# Finding the biaxial strain in the (001) plane at which GeO2 (rutile) attains a chosen band gap

The aim here is to find at which biaxial strain in the (001) plane the band gap of GeO2 (rutile) comes to 2.569 eV, within 0.007 eV. I answer this with HSE06 calculations in PySCF 2.15.1. All calculations start from structures that I relaxed previously with PBE. Calculations can be carried out only at the following settings: 0, +0.75, +1.5 and +2.25 %.

I started the search at 0 %, which gave 2.710 eV.

Starting from an extreme setting gave a value that was too high. With every remaining setting on one side, +1.5 % was tried next, and the result was 2.605 eV.

A straight line through the last two runs reaches the target at about +2.01 %. The nearest available setting is +2.25 %, which gave 2.569 eV.

This lies within the tolerance around the target of 2.569 eV, so I ended the search after three runs.